Among 8 films with (001) faces, which one has a net spin moment per atom equal to 0.046 μB, to within 0.010 μB? We answer this by calculating the net spin moment per atom of candidates in turn, using PBEsol in SIESTA 5.4.2. From earlier calculations, the density of states near the Fermi level of each candidate is already known, as listed below.

```
candidate        crystal structure    film  DOS within 0.2 eV of the Fermi level (states/eV per atom)
Ni(001)                        fcc   5.2 Å                                                       1.62
NbVSe4(001)                 P2_1/c   8.6 Å                                                       0.47
Ni4Pd(001)                    C2/m  15.9 Å                                                       1.71
TiCr2S4(001)                  C2/m  15.8 Å                                                       0.63
CoCu2(001)                  I4/mmm  16.5 Å                                                       0.85
Ni2Cu2Ru(001)                 C2/m  12.2 Å                                                       1.14
Na2CdFeAs2(001)              P-4m2   7.2 Å                                                       0.69
SrNiO2(001)                   Cmcm   3.7 Å                                                       0.84
```

Previous results for films with (001) faces suggest that a higher density of states near the Fermi level generally accompanies a larger net spin moment per atom. The choice of candidate is guided by this.

For the first candidate, SrNiO2(001), we obtain a net spin moment per atom of 0.250 μB. Since the value is too high, we choose NbVSe4(001), with a lower density of states near the Fermi level of 0.47 states/eV per atom, and obtain 0.041 μB. This crystal is therefore the one we wanted, found after two runs.